The pressure that gives Ga2BiAs (P-4m2) a chosen density

This entry records a search for the pressure at which Ga2BiAs (P-4m2) attains a density of 8.17 g/cm³ to within 0.01 g/cm³, using PBEsol in the unnamed code. For this question the available runs cover 0, 0.5, 1, 1.5 and 2 GPa only.

The opening run is made at 0.5 GPa and comes out at 8.05 g/cm³. So far the result is too low. It is known that pressure raises the density, so 1.5 GPa is the natural next step, and it gives 8.17 g/cm³. This meets the target of 8.17 g/cm³ within the tolerance, and the search is complete.